Search among crystals that contain lanthanum for a given formation energy

The question is which of 14 crystals that contain lanthanum reaches a formation energy of −2.060 eV/atom, within 0.100 eV/atom. Each candidate is calculated in turn, with PBEsol in VASP 6.6.1. The mean nearest-neighbour distance of every candidate is known from earlier calculations:

| candidate | mean nearest-neighbour distance (Å) |
|---|---|
| LaCo2P2 (I4/mmm) | 2.3708 |
| LaIn2Ni (Cmmm) | 2.7443 |
| LaLuS3 (C2/m) | 2.6837 |
| LaSc6AlN8 (C2/m) | 2.1480 |
| La2Ni2I (P-6m2) | 2.8162 |
| La2LuScO6 (P-6m2) | 2.1665 |
| La2Hg (I4/mmm) | 3.2964 |
| La2SO2 (P-3m1) | 2.5202 |
| LaY (WC type) | 3.5693 |
| La2O3 (P-3m1) | 2.4176 |
| LaAlO3 (Cmcm) | 1.8768 |
| La2Zn2CoNi7 (P-6m2) | 2.4965 |
| LaMgAlO4 (I4mm) | 1.8865 |
| LaEuTi2O6 (P4/mmm) | 2.1027 |

The choice uses a trend seen before in crystals that contain lanthanum. Crystals of this kind with a larger mean nearest-neighbour distance mostly have a higher formation energy.

Start with La2LuScO6. The run gives −3.554 eV/atom. The result is too low. Next is a crystal with a larger mean nearest-neighbour distance: LaLuS3, with 2.6837 Å. It gives −2.021 eV/atom. This is the crystal we were looking for. No further candidate is needed.